The aim is to find the biaxial strain in the (0001) plane at which Ti2FeNiO6 (R3) has a mean nearest-neighbour distance of 1.9103 Å, to within 0.0010 Å. Calculations were carried out with SevenNet-0 in SevenNet. Calculations are available only at -2, -1, 0, +1 and +2 %.

The search begins at 0 %, where the result is 1.9240 Å. The result up to this point is too high. Given that stretching a crystal usually moves its atoms apart, the setting -1 % is taken next, and it gives 1.9171 Å. A straight line through the last two runs reaches the target at about -2.0 %. The nearest available setting, -2 %, gives 1.9102 Å. This agrees with the target of 1.9103 Å within the tolerance, and the search ends after three runs.